## Finding the biaxial strain in the (100) plane that gives NaCdSb (Pnma) a target in-plane stress

Which biaxial strain in the (100) plane gives NaCdSb (Pnma) an in-plane stress of −1.34 GPa, to within 0.20 GPa? Runs with r2SCAN+D3(BJ) in the unnamed plane-wave code settle the question. Only the settings -2.4, -1.2, +1.2 and +2.4 % are available for runs.

You start at +1.2 % and obtain 1.08 GPa. The current value is too high. From physics we know that more stretching needs more tensile stress, so −2.4 % is the sensible next choice. It yields −2.54 GPa. A linear estimate from the last two runs points to about −1.2 %. You take the closest setting, −1.2 %, and get −1.20 GPa. With this result the search is complete.